# The biaxial strain in the (001) plane at which Ta2NbAsO10 (Amm2) attains a chosen band gap

Using VASP 6.6.1 with PBE, we looked for the biaxial strain in the (001) plane at which Ta2NbAsO10 (Amm2) attains a band gap of 2.55 eV, accepting results within 0.03 eV. Runs are available at -1.5, 0, +1.5 and +3 % and at no other settings.

A first run at 0 % returns 3.06 eV.

The result is above the target, but from one run the direction to take is unclear. A run at +1.5 % gives 2.85 eV.

From a straight line through the last pair of results, the target should be reached near +3.6 %. The nearest setting available to us is +3 %, and it yields 2.56 eV.

This is close enough to 2.55 eV to satisfy the tolerance, and the search stops at this point.

All of the runs described above are summarised in the following table, in chronological order.

```
strain (%),band gap (eV)
0,3.06
1.5,2.85
3,2.56
```